This search goes through 10 crystals that contain tin to find one with a density of states near the Fermi level of 0.544 states/eV per atom, within 0.020 states/eV per atom. Candidates are calculated one by one with optB88-vdW, using SIESTA 5.4.2. We already know the mean atomic mass of each candidate. These values are listed here.

| candidate | mean atomic mass (u) |
|---|---|
| LuHgSn (half-Heusler) | 165 |
| Ag2Pd3Sn (C2/m) | 109 |
| LiMgPdSn (F-43m) | 64 |
| Mg2Sn (antifluorite) | 56 |
| ZrNbSn2O6 (Pmm2) | 52 |
| MgCuPdSn (F-43m) | 78 |
| SnSb (I-4m2) | 120 |
| MgAgPdSn (F-43m) | 89 |
| CdCu2SnO4 (I4mm) | 53 |
| CoNi2Sn (Heusler) | 74 |

For crystals that contain tin, earlier results give a useful rule: when the mean atomic mass is higher, the density of states near the Fermi level is mostly higher too. The choice below follows this rule.

Candidate 1 is LuHgSn, with a calculated density of states near the Fermi level of 0.625 states/eV per atom.

Too high. Following the rule of thumb, we pick SnSb, with a lower mean atomic mass of 120 u. The result is 0.549 states/eV per atom.

This crystal meets the target of 0.544 states/eV per atom within the tolerance. The search ends here, after two runs.